The minimum direct gap of B6PN5 (R3) depends on the biaxial strain in the (0001) plane. We look for the biaxial strain in the (0001) plane at which it equals 3.60 eV, within 0.03 eV. All runs use PBEsol in VASP 6.6.1. Only the settings -3.6, -2.4, -1.2 and 0 % are available for the calculations.

A first calculation at 0 % yields 3.77 eV. The first setting lies at the end of the range. Its value is too high. So the search continues on the one side that is left, with -2.4 %. This gives 3.41 eV. A straight line through the last two runs reaches the target at about -1.1 %. The nearest available setting is -1.2 %. It gives 3.60 eV. This is within the tolerance. The search ends here.